At which pressure does the volume per atom of LiCuCl2 (R-3m) come to 14.660 Å³, within 0.100 Å³? Calculations with r2SCAN in GPAW 26.7.0 give the answer. Calculations are available only at the following settings: 0, 3, 6, 9 and 12 GPa.

The search begins with a run at 3 GPa. The result is 15.834 Å³. Given that the value is too high and that pressure lowers the volume per atom, the appropriate next setting is 6 GPa. It yields 15.150 Å³. Drawing a straight line through the last two results, we expect the target at about 8.1 GPa. The run at 9 GPa, the nearest setting we can use, gives 14.597 Å³. With this result the target of 14.660 Å³ is met, and the search ends.

The runs described so far are summarised below, in the order in which they were made.

| pressure (GPa) | volume per atom (Å³) |
|---|---|
| 3 | 15.834 |
| 6 | 15.150 |
| 9 | 14.597 |